The search covers 9 crystals that contain selenium, with the aim of finding a minimum direct gap of 0.8 eV (tolerance 0.1 eV). Candidates were calculated one after another with PBE+D3(BJ) in PySCF 2.15.1.

The candidates and their known values of mean atomic mass are given in the table below.

```
candidate	structure	mean atomic mass (u)
GaInSeS	R3m	73.89
Al4Se3S	P3m1	47.11
InBiTeSe2	R3m	121.87
InSe	P-6m2	96.90
In4SeS3	P3m1	79.30
SnSeS	C2/m	76.58
Ga4In4Se7S	P3m1	82.69
In4Se3S	P3m1	91.03
HgPbTeSe	P6_3mc	153.59
```

Within crystals that contain selenium, earlier results link a higher mean atomic mass to a smaller minimum direct gap in most cases. The candidates were chosen on this basis.

The first candidate is Ga4In4Se7S, with a minimum direct gap of 0.4 eV.

To raise the result, a candidate with a lower mean atomic mass was selected: GaInSeS, with 73.89 u. It gives 0.5 eV.

The linear estimate from the last two results is a mean atomic mass of about 47.49 u. The closest remaining candidate is Al4Se3S, with 47.11 u, and it yields 2.2 eV.

The search ended without a match. From the results obtained and the selection rule, the target crystal is expected to have a mean atomic mass between 47.11 u and 73.89 u, but none of the untried candidates falls in this interval. The closest value was obtained for GaInSeS, at 0.5 eV.